We look for the biaxial strain in the (100) plane at which the density of CaZrNi4Ge4 (C2/m) equals 6.981 g/cm³, allowing a tolerance of 0.005 g/cm³. The answer comes from calculations with PET-OMat-S in UPET. Keep in mind that runs exist only for -1, -0.5, 0, +0.5 and +1 %, so the answer must be one of these settings.

The search starts at 0 %, and the value there is 6.937 g/cm³. The value so far is too low. Since stretching a crystal usually lowers its density, the next setting to try is -1 %, which gives 6.995 g/cm³. With the target bracketed by the runs at -1 % and 0 %, the next setting is -0.5 %, between them. This gives 6.971 g/cm³. Between -1 % and -0.5 %, two adjacent settings, the computed value passes 6.981 g/cm³, but neither result is within the tolerance. -0.5 % is the closer one, with 6.971 g/cm³. Interpolating linearly, the target would be reached at about -0.71 %.